Finding the pressure that gives Re (hcp) a wanted volume per atom

At which pressure does Re (hcp) have a volume per atom of 14.607 Å³, within 0.020 Å³? We answer this question with r2SCAN calculations in VASP. We can only run the calculations at 0, 2.5, 5 and 10 GPa.

We begin with a run at 0 GPa, which gives 14.703 Å³. So far the result is too high. We know that pressure lowers the volume per atom. This points to 5 GPa, which yields 14.525 Å³. From a linear estimate based on the last two runs, we expect the target near 2.7 GPa. We run at 2.5 GPa, the closest available setting, and obtain 14.613 Å³. Since the value is within the tolerance, the search ends.